For TiB2 (P6/mmm), the pressure that gives a lattice parameter c of 3.1825 Å, within 0.0050 Å, is sought with CHGNet 0.3.0 calculations in the chgnet package. Only the settings 0, 4, 8, 12 and 16 GPa are available for runs.

The search starts at 0 GPa and gets 3.2182 Å. The value so far is too high. Since pressure usually shortens the lattice parameters, the next run uses 4 GPa, which gives 3.2065 Å. A straight line through the last two runs reaches the target at about 12.2 GPa. The nearest available setting, 12 GPa, gives 3.1719 Å. On a straight line through the last two points, the target lies at about 9.5 GPa. A run at the nearest setting, 8 GPa, gives 3.1974 Å. The search ends without a match. The target of 3.1825 Å falls between the results for 8 GPa and 12 GPa, both outside tolerance. 12 GPa comes closest with 3.1719 Å, and linear interpolation puts the target at about 10.3 GPa.